Using PET-MAD-S 1.6 in UPET, the pressure was adjusted from run to run to bring the maximum zone-centre phonon frequency without LO shift of BaSnN3 (cubic perovskite) to 698 cm⁻¹, within 6 cm⁻¹. The available settings are limited to 0, 1.5, 3 and 6 GPa.

At 0 GPa, the starting point, the result is 654 cm⁻¹.

An undershoot at the very first run, which used the outermost setting, leaves a single direction open. Moving one step in that direction, to 1.5 GPa, gives 670 cm⁻¹.

From a linear estimate the target should lie at roughly 4.1 GPa. The run is made at 3 GPa, the closest available setting, and returns 685 cm⁻¹.

Moving further in the same direction, to 6 GPa, gives 714 cm⁻¹.

The search closes with no setting found. 3 GPa gives the closest result, 685 cm⁻¹, and is one of the two neighbouring settings 3 GPa and 6 GPa whose results bracket 698 cm⁻¹. Joining those results with a straight line gives about 4.3 GPa for the target.

The table below lists every run described above, in the order in which they were carried out.

```
pressure (GPa),"max. phonon at Γ, no LO shift (cm⁻¹)"
0,654
1.5,670
3,685
6,714
```